The question here was which of the 10 crystals of space group I4/mmm that contain tungsten reaches a density of 12.936 g/cm³ to within 0.300 g/cm³. I used EAM in LAMMPS 22 Jul 2025 and calculated the candidates one after the other. Before calculating anything, I listed the known mean atomic mass of every candidate.

```
candidate  mean atomic mass (u)
WMo2                     125.25
Pt3W                     192.27
W5Mo2                    158.73
W4Mo                     166.26
TiW2                     138.52
TaWMo10                  110.36
TaW2                     182.88
Ti2W                      93.19
Ta8W                     181.27
Ti2W3                    129.45
```

Since earlier results for crystals of space group I4/mmm that contain tungsten show that a higher mean atomic mass mostly means a higher density, I used the mean atomic mass to decide where to look next.

I began the search with TaW2 and obtained 18.470 g/cm³.

Because the result was too high, I looked for a lower mean atomic mass and chose Ti2W3 at 129.45 u. I got 13.039 g/cm³.

This crystal matches the target of 12.936 g/cm³ within the tolerance, which ended my search.